We sought the biaxial strain in the (100) plane at which the volume per atom of Ti3NbO8 (C2/m) reaches 10.61 Å³, within 0.02 Å³. The volume per atom was calculated with r2SCAN in VASP. Only -2.4, -1.2, 0, +1.2 and +2.4 % are available as settings for the runs.

The first run, at +1.2 %, gives 10.92 Å³.

The current result is too high. Because stretching a crystal usually gives it more volume, the search moved to 0 %, which gave 10.82 Å³.

The linear estimate is -2.5 %. The nearest setting we can use is -2.4 %. It gives 10.61 Å³.

The search stops here, since the result matches 10.61 Å³ within the tolerance.

We list the runs in the table below. They appear in the order in which they were made.

| strain (%) | volume per atom (Å³) |
|---|---|
| 1.2 | 10.92 |
| 0 | 10.82 |
| -2.4 | 10.61 |